Our question is simple to state: what strain along [010] under uniaxial stress brings the mean nearest-neighbour distance of NbPF (Cmmm) to 2.272 Å, to within 0.001 Å? Calculations with PET-MAD-S 1.6 in UPET 0.3.1 will tell us. Runs are available at -3.6, -2.4, -1.2 and 0 % and at no other settings.

To begin, we try 0 %. The result is 2.278 Å. It helps to recall that stretching a crystal usually moves its atoms apart. With the value too high, this points us toward -1.2 %, which gives 2.272 Å. This lies within the tolerance, so we are done.